To find which of 10 crystals of four elements has a density of 6.49 g/cm³ within 0.20 g/cm³, I calculated the density for one candidate at a time with SevenNet-0 in SevenNet. For each candidate the mean atomic mass is already available:

| candidate | structure | mean atomic mass (u) |
|---|---|---|
| TaNb2VN4 | P4/mmm | 59.22 |
| TaNb2VO10 | Pm | 41.26 |
| K2Si2Ge2O7 | P-3m1 | 30.12 |
| MgCd2C3N6 | C2/m | 30.77 |
| Ca2ZrSnO6 | P4/mmm | 38.61 |
| Li2CoGeO4 | P2/m | 26.18 |
| MgZnB4C4 | P2/m | 18.10 |
| TaNbMoP3 | R3 | 77.12 |
| BaSrNb6O12 | R3m | 48.72 |
| Ba2CaTi3O9 | P-3m1 | 40.16 |

What helps in picking candidates is that, for crystals of four elements, earlier results mostly pair a higher mean atomic mass with a higher density. Starting with TaNbMoP3, the result is 8.24 g/cm³. We are above the target, so I chose TaNb2VN4, which has a lower mean atomic mass (59.22 u). The calculation gives 9.35 g/cm³. With TaNb2VN4 the value went the wrong way, which shows that the mean atomic mass is not the only factor. We are above the target, so I chose Ca2ZrSnO6, which has a lower mean atomic mass (38.61 u). The calculation gives 4.59 g/cm³. Drawing a straight line through the last two points, the target sits near a mean atomic mass of 46.84 u. The closest remaining crystal is BaSrNb6O12, at 48.72 u, which gives 6.36 g/cm³. So this crystal is the one, found after four runs.